Finding the strain along [001] under uniaxial stress that gives Fe2Ni3Pt3 (P4mm) a target density

Here I determine, with PBEsol calculations in Quantum ESPRESSO, the strain along [001] under uniaxial stress at which Fe2Ni3Pt3 (P4mm) has a density of 14.42 g/cm³ within 0.01 g/cm³. I can give results for -2, -1, 0 and +1 % only, since these are the settings at which runs are possible.

Starting at 0 %, I get 14.40 g/cm³. The value so far is too low. Since stretching a crystal usually lowers its density, I moved to −2 %, which gave 14.50 g/cm³. The runs at −2 % and 0 % lie on either side of the target, so I go to −1 % between them and obtain 14.46 g/cm³. I could not find a setting within the tolerance. −1 % and 0 % are adjacent settings whose results bracket 14.42 g/cm³, yet both miss it. 0 % comes closest, at 14.40 g/cm³. Interpolating linearly between them puts the target at about −0.3 %.